Which of 9 crystals that contain lead reaches a Young's modulus of 81.22 GPa, to within 6.00 GPa? Candidates are calculated in turn with PET-OMat-S in UPET 0.3.1. The following table collects the volume per atom of each candidate from earlier calculations.

```
candidate	structure	volume per atom (Å³)
PbTiO3	cubic perovskite	12.52
Pt3Pb	Cu3Au type	17.58
Na4Au3PdPb4	C222	24.78
Sn3PbSeS3	P4/mmm	26.27
GePb3C2	Imm2	23.27
Si2PbN4	I-42d	12.07
Cd2GePbAs4	I-4	28.76
Ge5SnPb4	Imm2	32.71
Si3Ge4Pb	P3m1	24.42
```

Earlier results for crystals that contain lead show that those with a larger volume per atom mostly have a lower Young's modulus, and this guides the choice of candidates. For Si3Ge4Pb, the first candidate, the result is 74.96 GPa. With the result below the target, the search moves to a smaller volume per atom and takes Pt3Pb (17.58 Å³), which gives 112.15 GPa. The last two results, taken along a straight line, suggest a volume per atom of roughly 23.27 Å³. Among the candidates left, GePb3C2 with 23.27 Å³ is the closest match and gives 83.02 GPa. With this result the crystal sought is found, and no further candidates are examined.